The question here is which of 11 crystals of space group R3 that contain oxygen reaches a maximum zone-centre phonon frequency without LO shift of 793.7 cm⁻¹, give or take 8.0 cm⁻¹. We calculated the maximum zone-centre phonon frequency without LO shift one candidate at a time, using SevenNet-0+D3(BJ) in SevenNet 0.13.0. Earlier calculations give us the mean nearest-neighbour distance of each candidate, listed in the following table.

| candidate | mean nearest-neighbour distance (Å) |
|---|---|
| MgZnSi2O6 | 1.815 |
| MgHf2ZnO6 | 2.036 |
| ScIn3O6 | 2.116 |
| KLiNb2O6 | 1.999 |
| Sc2AlGaO6 | 1.941 |
| Y2AlGaO6 | 1.976 |
| Zn2GeSnO6 | 1.964 |
| MgCdSn2O6 | 2.079 |
| Mg2HfSiO6 | 1.887 |
| KLiBi2O6 | 2.166 |
| Mg2SiSnO6 | 1.889 |

Previous results for crystals of space group R3 that contain oxygen suggest that the mean nearest-neighbour distance and the maximum zone-centre phonon frequency without LO shift tend to move in opposite directions: a larger mean nearest-neighbour distance mostly means a lower maximum zone-centre phonon frequency without LO shift. We let this guide our choice.

1. For Mg2SiSnO6, our first candidate, we get a maximum zone-centre phonon frequency without LO shift of 692.4 cm⁻¹.
2. The value is below the target, so we picked MgZnSi2O6, which has a smaller mean nearest-neighbour distance (1.815 Å). Its result is 789.6 cm⁻¹.

That is close enough, so this is the one.